To find the pressure at which BaHfH6 (R-3m) has a volume per atom of 8.241 Å³ (within 0.030 Å³), I ran PET-OMAD-S calculations in UPET 0.3.1. Calculations can only be done at 0, 1.5, 3 and 6 GPa.

The first run is at 3 GPa and gives 8.512 Å³. So far the value is too high. The next setting follows from the fact that pressure lowers the volume per atom, which points to 6 GPa. Its result is 8.253 Å³. That is within the tolerance, so the search stops here.